A search among crystals that contain zirconium for a chosen formation energy

The task: among 17 crystals that contain zirconium, find one with a formation energy of -1.947 eV/atom, within 0.100 eV/atom. Each candidate is calculated in turn with PBE in VASP 6.6.1. The mean nearest-neighbour distance of every candidate is known from earlier calculations. Here they are.

```
candidate	mean nearest-neighbour distance (Å)
ZrSnSe4 (P-4m2)	2.69
ZrMn2SnO6 (R3)	2.08
ZrTiGe2 (Pmmn)	2.68
ZrSnO4 (P2/c)	2.07
ZrSiO4 (Pmma)	1.73
Zr2Mo (Fmmm)	2.72
CaZrCu2Sn2 (R3m)	2.70
Sr2ZrO4 (Pbam)	2.24
ZrSn2PbO6 (P4/mmm)	2.26
SrZrAg2Te4 (Cmm2)	2.84
Zr3TiN4 (Pm-3m)	2.26
ZrSiGe2O8 (Pmmm)	1.88
ZrHfSi4Sn2O16 (P-4m2)	1.73
ZrHfSn2Pb4O12 (Amm2)	2.15
Zr2HfSiO8 (I-4m2)	1.85
Zr3InN4 (Pm-3m)	2.32
ZrWSe5 (I4mm)	2.42
```

We can use a trend here. Earlier results for crystals that contain zirconium show that the formation energy is mostly higher where the mean nearest-neighbour distance is larger. This points to the next candidate.

1. For SrZrAg2Te4, the first candidate, the calculation gives -0.729 eV/atom.
2. The value is above the target. Next is ZrWSe5, with a smaller mean nearest-neighbour distance of 2.42 Å. It gives -0.271 eV/atom.
3. The result for ZrWSe5 moved away from the target. The rule of thumb failed here. Mean nearest-neighbour distance is not all that counts. The search goes on. Since the value is too high, the search moves to a smaller mean nearest-neighbour distance: Zr2HfSiO8 (1.85 Å), giving -3.159 eV/atom.
4. A straight line through the last two results puts the target at a mean nearest-neighbour distance of about 2.09 Å. Of those left, ZrMn2SnO6 comes nearest, at 2.08 Å. It gives -2.048 eV/atom.
5. That is too low. So a crystal with a larger mean nearest-neighbour distance comes next: ZrHfSn2Pb4O12, whose mean nearest-neighbour distance is 2.15 Å. It gives -1.961 eV/atom.

This is within the tolerance. It is the crystal we were looking for.